Goal: a band gap of 1.49 eV, within 0.06 eV. Candidates: 12 crystals that contain gallium. Method: HSE06 in the unnamed plane-wave code, one candidate per run.

Earlier calculations give the formation energy of each candidate:

\begin{tabular}{lr}
\hline
candidate & formation energy (eV/atom) \\
\hline
AlGaCu10Hg4 (Cmmm) & -0.0296 \\
GaCu7 (Fm-3m) & -0.0717 \\
Ga2GeTe (I-42d) & -0.2529 \\
Sc2Ga2InN5 (C2/m) & -0.7593 \\
Hf2GaC (R-3m) & -0.8372 \\
Ga3BSb3N (Cm) & 0.1540 \\
AlGaAu2O4 (R-3m) & -1.5529 \\
AlGa4Co5 (P4/mmm) & -0.1447 \\
AlGaIn2S4 (I-42m) & -0.7448 \\
Al2Ga3SbP4 (R3m) & -0.4944 \\
Ga4Cu2P2SeS3 (C2) & -0.6302 \\
AlGaIn2Se4 (I-42m) & -0.6725 \\
\hline
\end{tabular}

We use a trend from earlier results. In crystals that contain gallium, the band gap is mostly smaller when the formation energy is higher.

The first candidate is Ga3BSb3N. Its band gap comes out at 0.00 eV. Since the result is too low, we choose a crystal with a lower formation energy. This is Ga4Cu2P2SeS3, at −0.6302 eV/atom. Its result is 1.48 eV. So the search ends with this crystal, close enough to 1.49 eV.